## A search among manganese-doped crystals that contain silicon for a prescribed change in volume per atom

Among 13 manganese-doped crystals that contain silicon, we seek one with a change in volume per atom of 0.67 % to within 0.09 %, calculating the change in volume per atom with PBEsol in VASP for one candidate at a time.

Earlier calculations provide the distance to the site's neighbours for every candidate, as summarised in the following table.

| candidate | crystal structure | defect | mean distance to neighbours (Å) |
|---|---|---|---|
| ReSi | P2_13 | Mn-doped, cell of 32 atoms | 2.68 |
| Co3NiSi8 | Pm-3m | Mn-doped, cell of 24 atoms | 2.31 |
| VCoNiSi3 | R3m | Mn-doped, cell of 24 atoms | 2.36 |
| Co3Si | P6_3/mmc | Mn-doped, cell of 24 atoms | 2.44 |
| Si6Ge5Sn | P3m1 | Mn-doped, cell of 36 atoms | 2.49 |
| W3MoSi8 | P2/m | Mn-doped, cell of 24 atoms | 2.56 |
| CoWSi4 | P4/mmm | Mn-doped, cell of 24 atoms | 2.32 |
| Ti3WSi4 | Pmm2 | Mn-doped, cell of 32 atoms | 2.69 |
| CoNi3Si4 | R3 | Mn-doped, cell of 32 atoms | 2.36 |
| Sc5Si3 | P6_3/mcm | Mn-doped, cell of 32 atoms | 3.17 |
| Fe5Si3 | P6_3/mcm | Mn-doped, cell of 32 atoms | 2.34 |
| Cr3Si | Pm-3n | Mn-doped, cell of 32 atoms | 2.59 |
| CoNiSi4 | P4/mmm | Mn-doped, cell of 24 atoms | 2.30 |

The choice of candidates is guided by the observation, from earlier results for manganese-doped crystals that contain silicon, that a larger distance to the site's neighbours tends to coincide with a smaller change in volume per atom.

The first candidate, Mn-doped Fe5Si3, gives a change in volume per atom of 0.31 %. The result is below the target, so Mn-doped CoNiSi4, with a smaller distance to the site's neighbours of 2.30 Å, is calculated next and gives 0.70 %. Agreement with 0.67 % is achieved within the tolerance, identifying this crystal as the one sought.